We search 11 crystals of the Cu3Au type for one with a linear thermal expansion coefficient at 300 K of 27.62 ×10⁻⁶/K within 0.50 ×10⁻⁶/K, calculating linear thermal expansion coefficient at 300 K with PBEsol in VASP for one candidate at a time. The Debye temperature of the candidates, known from previous calculations, is listed below.

```
candidate  elastic Debye temperature (K)
PdIr3                              387.8
CaTl3                              138.8
Rh3Ir                              491.4
LiAu3                              201.0
Pd3Rh                              348.5
YSn3                               194.3
Ag3Au                              218.2
LaY3                               201.7
LaPb3                              160.9
TiAl3                              614.7
AgAu3                              174.8
```

The selection is guided by earlier results for crystals of the Cu3Au type: in these, the linear thermal expansion coefficient at 300 K mostly falls as the Debye temperature rises. The search starts with AgAu3: 14.63 ×10⁻⁶/K. The result is too low. Next is a crystal with a lower Debye temperature: CaTl3, with 138.8 K. It gives 27.79 ×10⁻⁶/K. With this result, the crystal matching the target of 27.62 ×10⁻⁶/K is found.